Our search covers 15 crystals that contain carbon. The target is a density of 8.45 g/cm³ with a tolerance of 0.30 g/cm³. Each step is one calculation with PBEsol in the unnamed plane-wave code.

The table below gives the mean atomic mass of each candidate, which is known in advance.

```
candidate          mean atomic mass (u)
Hf2CO (R3m)                          96
TaMo2CN2 (P-6m2)                     69
TiNbC2 (P4/nmm)                      41
TaWC2 (R-3m)                         97
Ta2Nb3C5 (C2/m)                      70
Nb6SiC2O3 (C2)                       55
ZrTaAlC (P-6m2)                      78
VMoC2 (P-3m1)                        43
Ta2Ge2SnC (I-4m2)                   106
HfSi4CN8 (Pm)                        30
TiNb3C4 (Pm-3m)                      47
Si7SnC8 (Pm)                         26
OsC2 (Pmmn)                          71
Si3C (P-4m2)                         24
VMoC (I-4m2)                         53
```

Among crystals that contain carbon, a higher mean atomic mass has mostly gone with a higher density in earlier results. This helps us decide which candidate to try.

First in line is Hf2CO. The calculated density is 10.68 g/cm³. The value is above the target. We therefore choose ZrTaAlC, which has a lower mean atomic mass of 78 u, and obtain 8.41 g/cm³. That value is near enough to the target, and we stop here with this crystal.